# Searching crystals of space group R3m that contain tin for a target mean nearest-neighbour distance

The aim is to identify one of 13 crystals of space group R3m that contain tin with a mean nearest-neighbour distance of 2.5710 Å, accurate to 0.0200 Å, and r2SCAN calculations in VASP 6.6.1 are carried out candidate by candidate. For all candidates the mean atomic mass is available in advance, as the following table shows.

| candidate | mean atomic mass (u) |
|---|---|
| SiSn3 | 96.1 |
| SiSn2Pb | 118.2 |
| Ge5Sn2Pb | 101.0 |
| Cu3Ag3Sn2 | 94.0 |
| Ge5Sn4Pb | 104.5 |
| SiSn | 73.4 |
| ZrGe5Sn4 | 92.9 |
| CaSnO2 | 47.7 |
| Si2Ge5Sn3 | 77.5 |
| BaScNbSnO6 | 49.0 |
| SnPbSe2 | 121.0 |
| Si8Sn5C | 59.3 |
| GeSnPbC | 102.6 |

Since earlier results for crystals of space group R3m that contain tin show that those with a higher mean atomic mass mostly have a larger mean nearest-neighbour distance, the mean atomic mass of each candidate offered a guide to where its mean nearest-neighbour distance would lie. The first candidate is Ge5Sn4Pb, whose mean nearest-neighbour distance comes out as 2.6174 Å. The value lies above the target, which points to a candidate whose mean atomic mass is lower. For Ge5Sn2Pb, with 101.0 u, the result is 2.5897 Å. The crystal thus satisfies the requirement, and the search concluded after two runs.